Locating a wanted maximum zone-centre phonon frequency without LO shift among crystals that contain lithium

Calculations with PET-OMat-S in UPET 0.3.1 search 10 crystals that contain lithium for a maximum zone-centre phonon frequency without LO shift of 787.75 cm⁻¹, within 4.00 cm⁻¹, one candidate at a time. Each candidate's mean atomic mass is known in advance, as the following table shows.

```
candidate           mean atomic mass (u)
LiYS2 (I-42d)                       40.0
LiGaSeS (Pmn2_1)                    46.9
Li2MgPb (P6_3/mmc)                  61.3
Li2MgSiGe2 (R3m)                    35.3
LiMnSb2 (P4/nmm)                    76.3
LiAlCuAu (F-43m)                    73.6
LiMgPtSn (F-43m)                    86.3
Li2AlAg (F-43m)                     37.2
Li2AuSn (F-43m)                     82.4
Li3NbO4 (I-42m)                     22.2
```

Earlier results indicate that, within crystals that contain lithium, the maximum zone-centre phonon frequency without LO shift is mostly lower where the mean atomic mass is higher. This trend guides the selection.

For the first candidate, LiGaSeS, the calculation gives 379.37 cm⁻¹. The value lies below the target, and Li3NbO4, with a lower mean atomic mass of 22.2 u, comes next. The calculation yields 788.46 cm⁻¹. This crystal fits the target of 787.75 cm⁻¹, and the search concludes after two runs in total.